**Adjusting the biaxial strain in the (0001) plane to set the density of Ga3InTe4 (P3m1)**

The question here is which biaxial strain in the (0001) plane brings the density of Ga3InTe4 (P3m1) to 5.72 g/cm³ within 0.02 g/cm³, and we address it with PBE+D3(BJ) in GPAW. Only the settings -2, -1, 0, +1 and +2 % were available for the calculations, and any answer must be drawn from them.

The first run, at 0 %, gives 5.56 g/cm³. The value so far was too low. Because stretching a crystal usually lowers its density, the next run used -1 %, which gave 5.65 g/cm³. A straight line through the last two runs reaches the target at about -1.8 %. The nearest available setting is -2 %, which gives 5.73 g/cm³. That is close enough to the target of 5.72 g/cm³, and the search is complete after three runs.